## Finding a target band gap among films that contain iodine

I looked among 10 films that contain iodine for a band gap of 4.53 eV, within 0.10 eV. The band gap was calculated for one candidate after another, with r2SCAN in GPAW 26.7.0. The following table shows, for every candidate, the mean nearest-neighbour distance known from earlier calculations.

| candidate | crystal structure | film | mean nearest-neighbour distance (Å) |
|---|---|---|---|
| CsAg2I3(001) | – | 12 Å, Ag at the surface | 3.21 |
| CsI(001) | rock salt | 7.8 Å | 3.83 |
| NaI(001) | rock salt | 12.8 Å | 3.19 |
| InI(010) | Cmcm | 12.4 Å | 3.21 |
| CsRb2I3(001) | – | 12 Å, Rb at the surface | 3.76 |
| Cs2IBr(110) | P4/mmm | 12.4 Å | 3.76 |
| Cu2HgI4(101) | I-42m | 16.2 Å | 2.62 |
| LiI(110) | rock salt | 10.6 Å | 2.88 |
| CsI3(001) | Pnma | 10.1 Å | 3.16 |
| CsK2I3(001) | – | 12 Å, K at the surface | 3.67 |

I relied on a trend seen in earlier results for films that contain iodine: where the mean nearest-neighbour distance is larger, the band gap is mostly larger as well. For the first candidate, CsRb2I3(001), the band gap is 4.33 eV. That is too low, so I turned next to a crystal with a larger mean nearest-neighbour distance: CsI(001), whose mean nearest-neighbour distance is 3.83 Å. It gives 4.61 eV. This is the crystal sought, with a value that matches 4.53 eV within the tolerance.